## TiTaO4 (Cmmm): finding the right pressure for a target net spin moment per atom

So for TiTaO4 (Cmmm), we're looking for the pressure where the net spin moment per atom comes out at 0.02 μB, within 0.01 μB. The runs are PBEsol, done in SIESTA. We can't pick any setting we like. We can run at 0, 2.5, 5, 7.5 and 10 GPa, and only there.

Start with 2.5 GPa. It comes out at 0.10 μB. That's too high. One run doesn't tell us which way to go. So we try 7.5 GPa next. It gives 0.07 μB.

Still short of the target. We go further, to 10 GPa. There it's 0.02 μB. That is close enough to 0.02 μB. The search is done after three runs.